Screening crystals of space group I4/mmm for a target longitudinal speed of sound

Calculations with MACE-MPA-0 in MACE, one candidate at a time, look for a longitudinal speed of sound of 3.2 km/s within 0.1 km/s among 11 crystals of space group I4/mmm.

The candidates with their known mean atomic mass:

```json
[
  {"candidate": "K5Sr2Sb3", "mean atomic mass (u)": 73.60},
  {"candidate": "Hf3Nb2O10", "mean atomic mass (u)": 58.75},
  {"candidate": "K5Sr2As3", "mean atomic mass (u)": 59.55},
  {"candidate": "K5Sr2Bi3", "mean atomic mass (u)": 99.77},
  {"candidate": "FePd3", "mean atomic mass (u)": 93.78},
  {"candidate": "NiAuSn", "mean atomic mass (u)": 124.79},
  {"candidate": "MnCo5Pd2", "mean atomic mass (u)": 70.31},
  {"candidate": "V7Ni", "mean atomic mass (u)": 51.91},
  {"candidate": "Fe2Pd", "mean atomic mass (u)": 72.70},
  {"candidate": "Zr2HfN3", "mean atomic mass (u)": 67.16},
  {"candidate": "Ba3Sn2O7", "mean atomic mass (u)": 63.45}
]
```

Among crystals of space group I4/mmm, those with a higher mean atomic mass have mostly had a lower longitudinal speed of sound in earlier results, which guides the search.

Starting with Ba3Sn2O7: longitudinal speed of sound 5.4 km/s. The result is too high, which points to a higher mean atomic mass. The next candidate is therefore FePd3, with a mean atomic mass of 93.78 u, and it gives 4.9 km/s. Above the target, so a higher mean atomic mass is tried next. NiAuSn, at 124.79 u, gives 3.2 km/s. Match found after three runs: this crystal meets 3.2 km/s within tolerance.